Which of 12 crystals that contain potassium has a volume per atom of 25.970 Å³, within 0.700 Å³? To find out, the volume per atom is calculated with PBEsol in VASP, one candidate at a time. What is known in advance is the mean atomic mass of each candidate, given in the following table.

| candidate | mean atomic mass (u) |
|---|---|
| KCd13 (Fm-3c) | 107.2 |
| KNaAl2Te4 (I422) | 78.3 |
| KNa2TlF6 (Fm-3m) | 40.3 |
| KC (I4_1/acd) | 25.6 |
| Cs2KScCl6 (Fm-3m) | 56.3 |
| K2AgCl3 (P-3m1) | 48.7 |
| K3TaNb2O9 (Amm2) | 41.9 |
| K4TiO4 (P-1) | 29.8 |
| KSrHfBiO6 (P4_2/mmc) | 61.0 |
| K3Ag3Bi2 (P-6m2) | 107.4 |
| KI (Cmcm) | 83.0 |
| KB3C5 (Amm2) | 14.6 |

The search is guided by earlier results for crystals that contain potassium, in which a higher mean atomic mass usually came with a larger volume per atom. The search starts with K3Ag3Bi2, whose volume per atom turns out to be 30.445 Å³. That is too high, so the next candidate should have a lower mean atomic mass: KI, at 83.0 u. It gives 40.364 Å³. The value for KI moves the wrong way, showing that more than mean atomic mass matters. The search carries on. Since the result is too high, the search turns to K4TiO4, whose mean atomic mass is lower at 29.8 u. Its result is 18.697 Å³. If the last two results are joined by a straight line, the target falls at a mean atomic mass of roughly 47.7 u. Of the remaining crystals, K2AgCl3 (48.7 u) is nearest, and it yields 26.156 Å³. That is close enough to the target to end the search, after four runs, with this crystal.